Share of Zn replaced by Be needed for a chosen density in ZnTe (zinc blende)

At which share of Zn replaced by Be does the density of ZnTe (zinc blende) reach 5.669 g/cm³, within 0.030 g/cm³? We answer this with PBEsol calculations in GPAW 26.7.0. Calculations exist for 0, 25, 50, 75 and 100 % and for no other settings.

Starting at 100 % yields 5.136 g/cm³. After a first run at the end of the range that came out too low, only one direction is left. 75 % gives 5.334 g/cm³.

From the last two runs, a straight line hits the target at roughly 33 %. At 25 %, the closest setting, the result is 5.658 g/cm³. The value is close enough. The search ends after three runs.